### Solving for the thickness of a film with (10-10) faces at which Ti (hcp) reaches a target mean nearest-neighbour distance

Task: find the thickness of a film with (10-10) faces that brings the mean nearest-neighbour distance of Ti (hcp) to 2.8728 Å. The result may deviate by 0.0007 Å. We compute with EAM in LAMMPS 22 Jul 2025. The search is limited to the settings 5.1, 7.6, 10.2 and 12.7 Å.

A run at 12.7 Å comes first. It returns 2.8871 Å. An extreme setting was tried first. The value there is too high. Only one direction is left open. Setting 10.2 Å is run next. It yields 2.8854 Å.

This moved toward the target but did not reach it. The next setting is 5.1 Å, beyond the last. It yields 2.8725 Å. This meets the target. The answer is 5.1 Å, with 2.8725 Å. The search took three runs.